# Search over compressive stress along z for a target shortest interatomic distance in MnNiGe (P6_3/mmc)

For MnNiGe (P6_3/mmc), the compressive stress along z is adjusted until the shortest interatomic distance comes to 2.326 Å, within 0.001 Å. The shortest interatomic distance is calculated with PBEsol in the unnamed plane-wave code. Runs are available only at -5, 0, 2 and 8 GPa.

The search starts at 2 GPa. The result is 2.318 Å.

The result is too low. To learn the direction, a second run is made at 8 GPa. It gives 2.326 Å.

This value lies close enough to the target of 2.326 Å. The search is complete.